This search goes through 10 crystals of space group P-43m to find an effective electron mass of 0.318 mₑ, within 0.010 mₑ. We calculate the effective electron mass with LAK in VASP 6.6.1 for one crystal at a time. For each candidate, the band gap is already known from earlier calculations:

```
candidate  band gap (eV)
Ga3InP4              1.9
Si3SnC4              2.4
Sc3AlN4              3.0
GeC7                 3.0
Ge3C5                1.4
AlIn3N4              1.0
SiC7                 3.4
Al4AsP3              2.1
SnC7                 1.8
In4SbP3              0.6
```

Among crystals of space group P-43m, a larger band gap mostly goes with a larger effective electron mass, as earlier results show. The search uses this to choose its candidates.

For In4SbP3, the first candidate, the calculated effective electron mass is 0.058 mₑ.

This is too low, so the next candidate has a larger band gap: Al4AsP3, with 2.1 eV. It gives 0.322 mₑ.

With this result, the search has found the crystal it needs.